Goal: among 14 point defects in crystals that contain sulfur, one with a change in volume per atom of -1.177 %, within 0.100 %. Candidates run one by one with PBE+D3(BJ) in VASP. Each candidate already has a calculated distance to the site's neighbours, listed below.

```
candidate    crystal structure                                                               defect  mean distance to neighbours (Å)
BiSbTe2S                   R3m                                           Br-doped, cell of 35 atoms                             3.14
Ga3InSeS3                 P3m1                                           Bi-doped, cell of 32 atoms                             2.75
PtSnSe2S2                   Pm                                           Bi-doped, cell of 24 atoms                             2.89
WMoSeS3                   P3m1                                                             16.7% Cl                             2.58
WMoSe2S2                  P3m1  I-doped, +1.5% biaxial strain in the (0001) plane, cell of 24 atoms                             2.76
VMoSeS3                   P3m1                                            P-doped, cell of 24 atoms                             2.42
ReMo3S8                   Imm2                                                             12.5% Sb                             2.74
HfS2                 CdI2 type                      5.56% N, +3% biaxial strain in the (0001) plane                             2.05
ReMoSn2S8                 Pmm2                                           Bi-doped, cell of 24 atoms                             2.74
WMoSe3S                   P3m1                                           Ta-doped, cell of 36 atoms                             2.51
Hf4Te3Se3S2               P3m1                                           Zr-doped, cell of 36 atoms                             2.78
Hf2TiS6                   C2/m                                            V-doped, cell of 36 atoms                             2.40
PtSeS                     P3m1                                           Cl-doped, cell of 27 atoms                             2.59
Al2SeS                   P-6m2                                                                25% P                             2.25
```

In earlier results for point defects in crystals that contain sulfur, the change in volume per atom is mostly larger when the distance to the site's neighbours is larger. This is used to pick candidates.

The first candidate, HfS2 with 5.56% N, gives -1.902 %.

That is too low, so the next candidate has a larger distance to the site's neighbours: Al2SeS with 25% P, with 2.25 Å. It gives -1.117 %.

That meets the target. The search ends with this crystal after two runs.